The aim is to find, among 9 crystals of space group P-3m1 that contain oxygen, one with a mean nearest-neighbour distance of 1.88 Å to within 0.02 Å. Each candidate was calculated in turn with PBEsol in the unnamed code. Each candidate's mean atomic mass, already known, is given below.

| candidate | mean atomic mass (u) |
|---|---|
| Hf2TiO6 | 55.6 |
| K2HfPbO4 | 66.0 |
| TiSiO4 | 23.3 |
| Mg2NbO3 | 31.6 |
| La2O3 | 65.2 |
| Ca2GeO4 | 31.0 |
| Mg2TiO4 | 22.9 |
| Hf2GeO6 | 58.4 |
| CrAg2O2 | 59.9 |

The choice is guided by earlier results for crystals of space group P-3m1 that contain oxygen: in these, a higher mean atomic mass usually comes with a larger mean nearest-neighbour distance. The first candidate is La2O3, with a mean nearest-neighbour distance of 2.42 Å. The value is too high, so the next candidate, Mg2TiO4, has a lower mean atomic mass (22.9 u). It yields 1.89 Å. That identifies the crystal sought, and no further candidates are needed.